## Adjusting uniaxial strain along z in ZrC (rock salt) until the volume per atom matches the target

Target for ZrC (rock salt): a volume per atom of 12.98 Å³, within 0.02 Å³. I change the uniaxial strain along z and calculate each setting with PBEsol in the unnamed code. My runs have to be done at one of -3, -2.5, -2, -1.5, -1, 0, +0.5, +1, +2 and +2.5 %.

First setting tried: 0 %. Result: 12.72 Å³.

Result is too low. From physics, stretching a crystal usually gives it more volume. Next I ran +2.5 %, and it gave 13.04 Å³.

The last two runs, joined by a straight line, point to about +2.03 %. The closest I can take is +2 %, which gives 12.98 Å³.

Good enough: the result is within tolerance, and I made three runs in total.

The table below collects the runs from this entry in the order I ran them.

| strain (%) | volume per atom (Å³) |
|---|---|
| 0 | 12.72 |
| 2.5 | 13.04 |
| 2 | 12.98 |